Picking out one of the crystals that contain arsenic by its minimum direct gap

Target: a minimum direct gap of 1.15 eV, within 0.05 eV, among 11 crystals that contain arsenic. Each candidate is calculated separately with SCAN in VASP. Structures: relaxed earlier with PBEsol, then used as they were. Each candidate's mean atomic mass is already available. The list:

| candidate | structure | mean atomic mass (u) |
|---|---|---|
| CaAsO3 | Fm-3m | 32.6 |
| Al4AsP3 | Cm | 34.5 |
| AlGa3AsP3 | R3m | 50.5 |
| GaAlAs2 | P3m1 | 61.6 |
| Ga2In2As3P | Pm | 78.1 |
| Al2Ga3As2P3 | R3m | 50.6 |
| AlGa2AsP2 | P3m1 | 50.5 |
| GaAlAs2 | Cm | 61.6 |
| Al2SbAs | P3m1 | 62.7 |
| Al5SbAs2P2 | I-4m2 | 46.8 |
| Ga3AsP2 | I-4m2 | 57.7 |

Among crystals that contain arsenic, a higher mean atomic mass has mostly gone with a smaller minimum direct gap in earlier results, so the search uses that as a guide. I started with Ga3AsP2, which gives a minimum direct gap of 1.65 eV. That's too high, so next is a crystal with a higher mean atomic mass: Ga2In2As3P, at 78.1 u. It gives 0.40 eV. A linear estimate from the two most recent results suggests a mean atomic mass of approximately 65.9 u. The nearest remaining candidate is Al2SbAs, with 62.7 u, which yields 0.75 eV. Too low. Going to a lower mean atomic mass, I picked GaAlAs2 (P3m1) (61.6 u), which gives 1.13 eV. This result fits, so this crystal is the answer and the search ends.